The task is to find, among 13 crystals of three elements, a crystal whose band gap is 3.087 eV to within 0.100 eV. I run PBEsol+D3 calculations in SIESTA for one candidate after another. For every candidate I already know the mean atomic mass, as the following table shows.

| candidate | mean atomic mass (u) |
|---|---|
| Mg4SeO3 (Pm-3m) | 28.0 |
| Ga4SeS3 (Cm) | 56.8 |
| MgCdTe2 (R3m) | 98.0 |
| NaHS (P2_1/m) | 18.7 |
| MgZnBr4 (P2/m) | 68.2 |
| In2PN (Cm) | 68.7 |
| MgGeP2 (I-42d) | 39.7 |
| RbPb2I5 (I4/mcm) | 141.8 |
| GaAlP2 (Cm) | 39.7 |
| Ca4H3F5 (P-43m) | 21.5 |
| In8SeS7 (Cm) | 76.4 |
| In2HgSe4 (I-4) | 106.6 |
| MgCdS2 (R3m) | 50.2 |

Within crystals of three elements, the earlier data show that a higher mean atomic mass usually means a smaller band gap. This guides which crystal I look at next.

My first calculation is for Ga4SeS3, and it gives 1.293 eV.

The value falls short of the target, so I move to NaHS, whose mean atomic mass of 18.7 u is lower. The calculation gives 3.250 eV.

From the last two results, a straight line suggests a mean atomic mass near 21.9 u. I take Ca4H3F5, the nearest of those left at 21.5 u, and obtain 4.753 eV.

The result for Ca4H3F5 moved away from the target, against the rule of thumb, so the mean atomic mass is not all that counts. I carry on with the search. To bring the value down, I go to a crystal with a higher mean atomic mass: MgCdS2 (50.2 u). It gives 2.027 eV.

Since the value is too low, I choose a crystal with a lower mean atomic mass, namely Mg4SeO3 at 28.0 u. Its result is 3.111 eV.

With 3.111 eV, Mg4SeO3 meets the target of 3.087 eV, and the search ends after five runs.